Which of 14 crystals that contain oxygen has a band gap of 2.74 eV, within 0.10 eV? The band gap is calculated with SCAN in VASP, one candidate at a time. The calculations were performed on structures previously relaxed at the r2SCAN+rVV10 level.

The mean atomic mass of each candidate is already known and is listed below.

```
candidate     structure  mean atomic mass (u)
GeSnO2             Imma                  55.8
Cr2SBr2O           Pmm2                  52.0
Cr2SCl2O           Pmm2                  37.2
SnPbBr2O2          P4mm                  86.3
Sn4Te2Se3S2O         Pm                  87.3
GeSnO2             I4mm                  55.8
MgCdPb2O4          P4mm                  76.9
B2O3               R-3c                  13.9
HfTi2GeO8          Pmm2                  39.6
CdSnBr2O2          P4mm                  70.5
Cr2SI2O            Pmm2                  67.6
ZnMoO4           I4_1/a                  37.6
CdSnO2           Pmn2_1                  65.8
NiH2O2             P3m1                  18.5
```

The choice is guided by earlier results for crystals that contain oxygen, in which the band gap is mostly smaller where the mean atomic mass is higher.

A first calculation is made for SnPbBr2O2, giving 0.00 eV.

Too low a value calls for a lower mean atomic mass, and HfTi2GeO8, with 39.6 u, is calculated next, yielding 2.72 eV.

The target, 2.74 eV, is met by this crystal, which is therefore the one sought.